### Volume per atom of Rb2WO4 (C2/m) as a function of biaxial strain in the (001) plane

A series of PET-MAD-S 1.6+D3(BJ) calculations with UPET was used to identify the biaxial strain in the (001) plane at which the volume per atom of Rb2WO4 (C2/m) comes to 20.140 Å³, within 0.030 Å³. Calculations are available only at the following settings: 0, +0.75, +1.5 and +2.25 %.

The search started at 0 % with a result of 19.919 Å³.

It is known that stretching a crystal usually gives it more volume. As the value so far was too low, the search moved to +0.75 %, where the result was 20.149 Å³.

With the target of 20.140 Å³ reproduced within the tolerance, the search is complete.

By interpolation, the setting that would give exactly 20.140 Å³ is estimated at about +0.721 %.